The question is which of 9 crystals that contain samarium has a net spin moment per atom of 3.245 μB, within 0.100 μB. Candidates were calculated one after another with PBEsol using FLEUR. Before the present calculations, all structures had been relaxed using PBE. Values of the density of states near the Fermi level, obtained in earlier calculations, are available for all candidates and are listed below.

<table>
<tr><th>candidate</th><th>structure</th><th>DOS within 0.2 eV of the Fermi level (states/eV per atom)</th></tr>
<tr><td>SmY2ClO4</td><td>P4/mmm</td><td>0.747</td></tr>
<tr><td>SmGa2Pd2</td><td>I4/mmm</td><td>2.336</td></tr>
<tr><td>LaSm</td><td>R-3m</td><td>5.023</td></tr>
<tr><td>SmO</td><td>rock salt</td><td>3.677</td></tr>
<tr><td>SmAl2Pd2</td><td>I4/mmm</td><td>2.414</td></tr>
<tr><td>SmZn2Pd2</td><td>I4/mmm</td><td>2.208</td></tr>
<tr><td>SmCuBiO4</td><td>I4mm</td><td>0.869</td></tr>
<tr><td>LiSmHg2</td><td>Heusler</td><td>2.755</td></tr>
<tr><td>CaSm</td><td>R-3m</td><td>5.015</td></tr>
</table>

Among crystals that contain samarium, a higher density of states near the Fermi level has been found in earlier results to go mostly with a larger net spin moment per atom, and the choice of candidates was guided accordingly.

The calculation for SmAl2Pd2, taken first, gave 1.202 μB. This result is too low, so a candidate with a higher density of states near the Fermi level was taken next: LaSm, with a density of states near the Fermi level of 5.023 states/eV per atom. It gave 3.264 μB. With this, the sought crystal was found after two runs in total.